In this example, the biaxial strain in the (0001) plane is sought at which the mean nearest-neighbour distance of CuAgCl2 (P3m1) reaches 2.427 Å, within 0.002 Å. The question is answered by calculations with PBE in VASP. Runs are restricted to a fixed set of settings, namely 0, +1.2, +2.4 and +3.6 %.

To begin with, a calculation is made at 0 %. It gives 2.392 Å. A value that is too low has been obtained. As stretching a crystal usually moves its atoms apart, the next run is made at +1.2 %. This run yields 2.404 Å. A linear estimate from the last two runs puts the target at about +3.5 %. Since the nearest setting that can be used is +3.6 %, the next run is made there. It gives 2.426 Å. The required accuracy has been reached, and the search is finished with three runs.